Target density of Pr2CuO4 (I4/mmm): determination of the biaxial strain in the (001) plane

Target: a density of 7.123 g/cm³ for Pr2CuO4 (I4/mmm), within 0.010 g/cm³, set by biaxial strain in the (001) plane. Runs use PBE in VASP. Calculations are available only at -1, -0.5, 0, +0.5 and +1 %.

Starting at 0 % gives 7.231 g/cm³. The current value is too high. It is known that stretching a crystal usually lowers its density, so the search moves to +0.5 % and obtains 7.180 g/cm³. By a straight line through the last two results, the target lies at about +1.06 %. Run at the nearest setting, +1 %: 7.128 g/cm³. The target 7.123 g/cm³ is met within the tolerance, which ends the search after three runs.